This report tracks a search: we vary the strain along [001] under uniaxial stress for CsSnI3 (cubic perovskite) until its uniaxial stress reaches 0.501 GPa within 0.060 GPa, calculating with PBE in CP2K 2026.2. At present the workflow accepts just the settings -1.6, -0.8, +0.8 and +1.6 %.

We begin with a run at -1.6 %, which gives -0.612 GPa. The result so far is too low. Since more stretching needs more tensile stress, the search moves to +0.8 %, which gives 0.262 GPa. A linear estimate from the last two runs puts the target near +1.46 %. We run the nearest available setting, +1.6 %, and get 0.502 GPa. We meet the target of 0.501 GPa at +1.6 %, with 0.502 GPa. This takes three runs altogether.